For LiFeC2O6 (R32), the aim is a transverse strain of -0.10 %, within 0.01 %, by adjusting the strain along [0001] under uniaxial stress. Each run is calculated with PET-OMat-S in UPET 0.3.1. No settings other than -1.5, -0.75, +0.75 and +1.5 % were accessible to the calculations.

A first calculation at +0.75 % gives -0.06 %. Since a crystal that is stretched in one direction usually shrinks across it and the present value is too high, +1.5 % is the natural next setting. It yields -0.12 %. The search ends without a match. The settings +0.75 % and +1.5 % are neighbours whose results bracket the target of -0.10 %, though both miss the tolerance. The closest result is that of +1.5 %, at -0.12 %, and a linear estimate puts the target at about +1.25 %.